# What strain along [001] under uniaxial stress gives Sb3N5 (Cmcm) the wanted density

For Sb3N5 (Cmcm) I look for the strain along [001] under uniaxial stress that brings the density to 6.62 g/cm³, give or take 0.01 g/cm³, using PBEsol in VASP 6.6.1. Runs are possible at -1.2, 0, +1.2 and +2.4 % only, so I have to work with those points.

First run at 0 %: 6.57 g/cm³.

The value so far is too low. Since stretching a crystal usually lowers its density, I moved to −1.2 %, which gives 6.61 g/cm³.

That is inside the tolerance, and I need no further runs.